**MoTe2 (single layer): adjusting share of Te replaced by Se to reach a given band gap**

The aim is to find the share of Te replaced by Se at which MoTe2 (single layer) has a band gap of 1.59 eV to within 0.02 eV, using PW91 in VASP. All structures were relaxed with PBEsol before these calculations. Calculations can only be run at the following settings: 0, 16.7, 66.7, 83.3 and 100 %.

The run at 66.7 % comes out at 1.40 eV. Too low, but a single run gives no direction, so we added a run at 83.3 %. It gives 1.45 eV.

That step went the right way but not far enough, so we moved on to 100 %, which gives 1.58 eV. This is close enough to 1.59 eV, and the search ends after three runs.